At which pressure does the band gap of GaInP2 (R3m) reach 0.66 eV within 0.01 eV? Determined by calculations with PBEsol in VASP 6.6.1. Calculations can be run at 0, 1.5, 3 and 4.5 GPa and at no other settings.

First run at 3 GPa gives 0.83 eV. The result is too high, but a single run does not give the direction. At 0 GPa: 0.66 eV. The search is complete after two runs, as this result lies within tolerance.